In this exercise we look for the share of Se replaced by S at which HgSe (wurtzite) has a lattice parameter a of 4.2358 Å, within 0.0090 Å. The calculations are done with r2SCAN in the unnamed plane-wave code. In this exercise the calculations can be carried out only at the settings 0, 25, 50, 75 and 100 %, so the answer must be chosen from among these values.

At 25 %, the starting point, the result is 4.3279 Å. The value is above the target. Since one run alone does not show the direction, we try 75 % next and obtain 4.2382 Å. At 75 % we obtain 4.2382 Å, within the tolerance of the target, and the search is complete after two runs.